One at a time, candidates from 14 crystals that contain indium are calculated with SCAN in GPAW until one shows a minimum direct gap of 2.57 eV, within 0.10 eV. All structures used here had first been relaxed with PBEsol.

The following table gives the known mean atomic mass of every candidate.

```
candidate    structure  mean atomic mass (u)
ScAl2InN4           Pm                  33.7
LiInSe2           P3m1                  69.9
InS               Pnnm                  73.4
Ga2InN3         P6_3mc                  49.4
Ga2InAs2P         P3m1                  72.5
Al2InSbAs2        Imm2                  73.4
AlInCu2O4        P-3m1                  41.6
ScInN2            P3m1                  46.9
Sc2InN3          P-3m1                  41.1
NbInO4            C2/m                  45.3
Ga3In3As4P2         Cm                  76.3
InAlN2           I-42d                  42.5
In2BP3           I-4m2                  55.6
AlGa2InO6           R3                  37.7
```

Since earlier results for crystals that contain indium mostly pair a higher mean atomic mass with a smaller minimum direct gap, the candidates are chosen accordingly.

1. First, In2BP3 is calculated. Its minimum direct gap comes out as 0.58 eV.
2. This is too low, so a crystal with a lower mean atomic mass comes next: AlGa2InO6, with a mean atomic mass of 37.7 u. It gives 3.47 eV.
3. By a linear estimate, a mean atomic mass of about 43.3 u should meet the target. Among the remaining crystals, InAlN2 lies nearest with 42.5 u. Its result is 1.79 eV.
4. A straight line through the last two results suggests a mean atomic mass near 40.3 u. Sc2InN3, at 41.1 u, is the nearest remaining candidate and yields 2.56 eV.

This crystal meets the target, and the search ends after four runs.